## Selecting among crystals of space group P3m1 by volume per atom

The runs below search 14 crystals of space group P3m1 for one with a volume per atom of 25.84 Å³, within 0.50 Å³. Candidates are taken in turn, and each is calculated with PBEsol in GPAW 26.7.0. The table below gives the mean atomic mass of each candidate, which was already known before the search began.

| candidate | mean atomic mass (u) |
|---|---|
| ZrGeC2 | 46.97 |
| AuSbO2 | 87.68 |
| AlBSbN | 43.39 |
| ZnHgSe2 | 105.98 |
| MgHgTeSe | 107.87 |
| Al2BiAs | 84.47 |
| Al3SbAsP | 51.43 |
| Sn2PbC3 | 80.11 |
| Mg6TeSeS4 | 40.05 |
| InAgSe2 | 95.16 |
| SrZnAl2As | 56.38 |
| SiGe6Sn5 | 88.12 |
| MgAl2GeC | 32.58 |
| K2Sn2TeC | 75.87 |

Earlier results for crystals of space group P3m1 show that those with a higher mean atomic mass mostly have a larger volume per atom, and this guided the choice of candidates.

1. For AuSbO2, the first crystal tried, the result is 16.37 Å³.
2. Being below the target, this calls for a higher mean atomic mass. The next candidate is therefore MgHgTeSe, whose mean atomic mass of 107.87 u leads to 30.88 Å³.
3. The last two results, joined by a straight line, point to a mean atomic mass of about 100.86 u. Since ZnHgSe2 comes nearest among those left, with 105.98 u, it is calculated next and gives 25.52 Å³.

That result matches the target of 25.84 Å³, so this crystal is the one that was sought.